Finding the thickness of a film with (100) faces that gives NaLiGa2Te4 (I-4) a chosen mean nearest-neighbour distance

Our goal is a mean nearest-neighbour distance of 2.6474 Å for NaLiGa2Te4 (I-4), within 0.0020 Å, and the setting we can change is the thickness of a film with (100) faces. We find it by running PBEsol calculations in GPAW. To answer this, we work with a short list of settings: 6.8, 10.1, 13.5 and 16.9 Å. No other settings can be used for the runs.

Our first calculation is at 6.8 Å, and the result is 2.6247 Å.

A value that is too low at an extreme setting narrows the search a good deal: only the settings on one side are left. Following this, we move on to 13.5 Å. The calculation gives 2.6542 Å.

The results at 6.8 Å and 13.5 Å lie on either side of the target. A setting between them, 10.1 Å, is the natural next choice. It gives 2.6472 Å.

We have reached 2.6474 Å within the tolerance, and the search ends here.